CuAu3Sn4 (C2/m): the biaxial strain in the (001) plane required for a given volume per atom

The biaxial strain in the (001) plane at which the volume per atom of CuAu3Sn4 (C2/m) reaches 22.206 Å³, within 0.040 Å³, was determined by calculations with r2SCAN in VASP. Runs can only be carried out at the following settings: -2, -1, 0, +1 and +2 %.

A first run was made at +2 % and gave 22.281 Å³. So far the value is too high. The next setting, 0 %, was picked on the side indicated by the fact that stretching a crystal usually gives it more volume, and it gave 21.896 Å³. With the target between the results at 0 % and +2 %, the run at +1 %, lying between these, was made next and gave 22.090 Å³. Neither +1 % nor +2 % gives a result within the tolerance, although the target of 22.206 Å³ lies between their results and no available setting lies between them. The closest value, 22.281 Å³, was obtained with +2 %. The target would be reached at about +1.6 % on a straight line between the two.